## Finding the pressure that sets the lattice parameter a of RuMoN2 (R-3m)

For RuMoN2 (R-3m), the pressure is changed until the lattice parameter a is 3.1816 Å, within 0.0010 Å. All runs are done with r2SCAN in VASP 6.6.1. Only the values 0, 2, 4, 6 and 8 GPa can be sampled in the calculations.

The starting point is 0 GPa. It gives 3.1833 Å.
The last value was too high. It is known that pressure usually shortens the lattice parameters. This points to 2 GPa as the next setting. The run gave 3.1784 Å.
The search stops here with no result within the tolerance. The neighbouring settings 0 GPa and 2 GPa bracket the target of 3.1816 Å. The closer one is 0 GPa, at 3.1833 Å. A linear estimate between them puts the target at about 0.7 GPa.